## Tuning the minimum direct gap of C (diamond) by strain along [110] under uniaxial stress

The aim is to find the strain along [110] under uniaxial stress at which C (diamond) has a minimum direct gap of 5.45 eV to within 0.03 eV. Each run is an LDA calculation in GPAW. Runs are restricted to -2.4, -1.6, -0.8 and 0 %, with no intermediate settings possible.

We start at −2.4 % and obtain 5.13 eV. Too low a value from the first run, made at the outermost setting, leaves one side to search. Running −0.8 % next yields 5.47 eV. That matches the target of 5.45 eV within the tolerance, and the search stops here. The interpolated setting for exactly 5.45 eV is about −0.894 %.